# ZnNiSn2 (P-3m1): adjusting the pressure to reach a given lattice parameter a

We want to know the pressure for which the lattice parameter a of ZnNiSn2 (P-3m1) comes to 4.056 Å within 0.005 Å. Calculations with PBEsol, carried out in GPAW, will tell us. The calculations in this exercise can only be run at the following settings: 0, 2.5, 5 and 7.5 GPa.

We begin with a run at 0 GPa, which gives 4.157 Å. Since the value is too high and pressure usually shortens the lattice parameters, there is no need to test settings on the other side. The next run, at 2.5 GPa, produces 4.120 Å. The linear estimate based on the last two runs is about 6.8 GPa. Since 7.5 GPa is the nearest setting we have, we run there and find 4.059 Å. Since the value now falls within the tolerance, no further runs are needed, and the search finishes after three runs.